We want the strain along [1-100] under uniaxial stress at which the uniaxial stress of SiC (P3m1) reaches −8.78 GPa, within 0.90 GPa. PET-OMAD-S calculations in UPET answer this. The runs exist for -2, -1, +1 and +2 %, and for no other settings.

At +1 % the calculation gives 4.43 GPa. Here more stretching needs more tensile stress. Our result is too high, so −1 % is the sensible next step. It yields −4.39 GPa.

We draw a straight line through the last two results. It hits the target near −2.0 %. We run at −2 %, the closest setting, and get −8.85 GPa. This is close enough. We end the search here.